### Finding the thickness of a film with (111) faces that gives NiCu2 (fluorite) a chosen surface energy

The aim here is to find the thickness of a film with (111) faces at which the surface energy of NiCu2 (fluorite) reaches 0.983 J/m², to within 0.010 J/m². This was done with calculations using PET-OMat-S in UPET 0.3.1. Only a fixed set of settings was available for the calculations, namely 6.3, 9.5, 12.7 and 15.9 Å, so the answer has to be one of these.

Starting at 15.9 Å gives a value of 1.180 J/m². The first run used the setting at one end of the available range, and the value it gave was too high. This meant that only the settings on one side of it were left to try, so the next run used 9.5 Å, which gave 1.178 J/m². This is closer but still short of the target, so I moved further in the same direction to 6.3 Å, which gives 0.977 J/m². The result is within the tolerance of the target, so the search finished after three runs.